Finding a crystal with a target minimum direct gap among crystals of three elements

Which of 10 crystals of three elements has a minimum direct gap of 1.5 eV, within 0.1 eV? We calculate the minimum direct gap of one candidate at a time with PBEsol+D3 in GPAW 26.7.0. We take the structures as relaxed with r2SCAN+D3(BJ) and do not relax them again. Below, each candidate appears with its known mean atomic mass.

```
candidate,structure,mean atomic mass (u)
Ge2H2O3,R-3,28
ZnSnO2,P2_1/m,54
H16Se2C11,P-1,11
H16C11O2,P-1,6
ZnSnO2,P4mm,54
BiSBr,Pnma,107
In8Se5S3,P3m1,88
H8SeC9,P2_1/c,11
Ga2TeS,R3m,75
H8C9S,P2_1/c,8
```

Among crystals of three elements, a higher mean atomic mass mostly goes with a smaller minimum direct gap, according to earlier results. The search uses this to pick its next candidate.

1. For H8C9S, the first candidate, the calculation returns 2.7 eV.
2. Too high. We turn to ZnSnO2 (P2_1/m), whose mean atomic mass is higher at 54 u, and obtain 1.5 eV.

With that, the search finds its crystal and ends.